Search for a wanted Fermi velocity among crystals of two elements

Out of 11 crystals of two elements, one with a Fermi velocity of 6.8 ×10⁵ m/s is wanted, within 0.2 ×10⁵ m/s. The Fermi velocity of each candidate is calculated separately, with BLYP in VASP 6.6.1. The calculations were performed on crystal structures previously relaxed with PBE.

The following table gives the mean atomic mass of every candidate. These values are known beforehand.

| candidate | structure | mean atomic mass (u) |
|---|---|---|
| FeNi3 | I4/mmm | 58.0 |
| SiSn | P-3m1 | 73.4 |
| InAg3 | Cu3Au type | 109.6 |
| FeNi3 | Cu3Au type | 58.0 |
| TiCu | P4/nmm | 55.7 |
| TiSn | P-3m1 | 83.3 |
| CuPt | R-3m | 129.3 |
| GaBi | P4/nmm | 139.4 |
| GeSn | R-3m | 95.7 |
| TaSn | P-3m1 | 149.8 |
| AlFe | CsCl type | 41.4 |

Among crystals of two elements, a higher mean atomic mass has mostly gone together with a higher Fermi velocity in earlier results, and the search uses this to choose the next candidate.

We start with TiCu, which gives 3.8 ×10⁵ m/s.

That is too low. A candidate with a higher mean atomic mass is needed, so GeSn (95.7 u) comes next and gives 5.0 ×10⁵ m/s.

Since the value is too low, the next choice is InAg3, with a higher mean atomic mass of 109.6 u. The result is 11.9 ×10⁵ m/s.

After three runs, the search ends without a match. The results so far, together with the rule that guided the search, place the wanted crystal at a mean atomic mass between 95.7 u and 109.6 u. None of the remaining candidates falls in that range. The closest result was that of GeSn, at 5.0 ×10⁵ m/s.